### Finding the share of Sn replaced by Zr that gives SnO2 (Pa-3) a chosen bulk modulus

The goal here is to find the share of Sn replaced by Zr at which SnO2 (Pa-3) has a bulk modulus of 219 GPa, within 2 GPa. We answer this with PBEsol, using VASP. The set of allowed settings is limited to 0, 25, 50, 75 and 100 %.

We start at 75 %. This gives 234 GPa. This is too high, and a single run does not show which way to go. So a second run is made at 100 %. It gives 254 GPa. Following a straight line through the last two points, the target should lie near 56 %. So the next run is at 50 %, the closest setting, and gives 227 GPa. If we draw a straight line through the last two results, it meets the target at roughly 35 %. We use the closest setting, 25 %, and obtain 219 GPa. With this result close enough to 219 GPa, the search ends after four runs.

The following table shows each of the runs described above, in chronological order.

```
share replaced (%)  bulk modulus (GPa)
75                                 234
100                                254
50                                 227
25                                 219
```